Aim of these runs: find the biaxial strain in the (001) plane at which the minimum direct gap of SiGeO4 (Cmmm) comes to 5.802 eV within 0.020 eV. Method: G0W0@PBE, program: VASP. Before these calculations I had relaxed all crystal structures with PBEsol. Runs are possible at -2.25, -1.5, -0.75 and 0 % only, so I have to work with those points.

I start at 0 %, which gives 5.544 eV. My first run was at one end of the range of settings, and its value came out too low. That leaves only settings on one side, so I ran -1.5 % next. It gives 5.816 eV. This is close enough to 5.802 eV, and the search ends. Interpolating between runs places exactly 5.802 eV near -1.423 %.